The aim is to find, among 11 films with (110) faces that contain oxygen, one with an ionisation energy of 7.460 eV to within 0.100 eV. Each candidate is calculated in turn with PBEsol in VASP. Earlier calculations give the mean nearest-neighbour distance of each candidate:

| candidate | crystal structure | film | mean nearest-neighbour distance (Å) |
|---|---|---|---|
| Li2GeO3(110) | Cmc2_1 | 14.3 Å | 1.79 |
| Si2N2O(110) | Cmc2_1 | 9.4 Å | 1.66 |
| TiSiO4(110) | Imm2 | 9.7 Å | 1.65 |
| ZnO(110) | rock salt | 6.0 Å | 2.01 |
| MgO(110) | rock salt | 8.9 Å | 2.03 |
| Mg2ZnSnO4(110) | I4mm | 8.7 Å | 2.00 |
| Sc2Si2O7(110) | C2/m | 10.1 Å | 1.71 |
| CdO(110) | zinc blende | 9.0 Å | 2.14 |
| TaBO4(110) | I4_1/amd | 8.8 Å | 1.57 |
| ZrSiO4(110) | – | 9 Å, O at the surface | 1.72 |
| LuVO4(110) | I4_1/amd | 4.9 Å | 1.79 |

Candidates are chosen using a trend seen in earlier results for films with (110) faces that contain oxygen. Those with a larger mean nearest-neighbour distance mostly show a lower ionisation energy. First, Li2GeO3(110): the result is 6.033 eV. This is too low, so the next candidate has a smaller mean nearest-neighbour distance: TaBO4(110), with 1.57 Å. It gives 8.011 eV. The straight line through the last two results reaches the target at a mean nearest-neighbour distance of about 1.63 Å. Next is TiSiO4(110), whose mean nearest-neighbour distance of 1.65 Å is nearest, and the result is 6.227 eV. Status: no match found. The rule guiding the search, together with the results so far, puts the required mean nearest-neighbour distance between 1.57 Å and 1.65 Å. None of the candidates not yet computed lies there. Closest result: TaBO4(110), with 8.011 eV.